Our target is a lattice parameter b of 6.8042 Å for InSe (single layer), within 0.0200 Å. We vary the share of In replaced by Ga and calculate each setting with PBEsol in the unnamed plane-wave code. We restrict the search to 0, 25, 50, 75 and 100 %, since the setup allows runs at these settings only.

We begin with a run at 100 %, which gives 6.4792 Å. Because the first run starts at the end of the available range and falls short of the target, the search continues only on the remaining side. Setting 75 % follows and yields 6.5933 Å.

Drawing a straight line through the last two results, we expect the target at about 29 %. The closest setting we can use is 25 %, which gives 6.8144 Å. The value is close enough to 6.8042 Å, so no further runs follow.